Among 12 crystals that contain magnesium, we search for one with a bulk modulus of 137 GPa, within 3 GPa, calculating each candidate in turn with PET-OMat-S in UPET.

Earlier calculations already give the volume per atom of each candidate, listed below.

```
candidate,structure,volume per atom (Å³)
LaMg2Co9,R-3m,13.892
Mg2Hg2TeSe3,R3m,30.553
Lu2MgC2,P-3m1,15.336
Mg5Se2S3,Cm,24.571
MgCuS2,P-4m2,20.387
MgTe,R3m,34.525
Mg3Te2Se,Immm,24.742
MgZnCd2Se4,Amm2,27.492
Mg5SeS4,R3m,23.830
MgZn3Ge2Sn2N8,P1,12.934
Mg2Zn5Te6S,R3m,29.511
Mg4TeSe3,P-43m,28.728
```

Among crystals that contain magnesium, a larger volume per atom mostly goes with a lower bulk modulus, according to earlier results. The search uses this to pick its next candidate. The search starts with MgZnCd2Se4. Its bulk modulus is 46 GPa. To raise the value, we try MgZn3Ge2Sn2N8, with a volume per atom of 12.934 Å³, which is smaller. It returns 137 GPa. That matches the target of 137 GPa, and the search ends after two runs.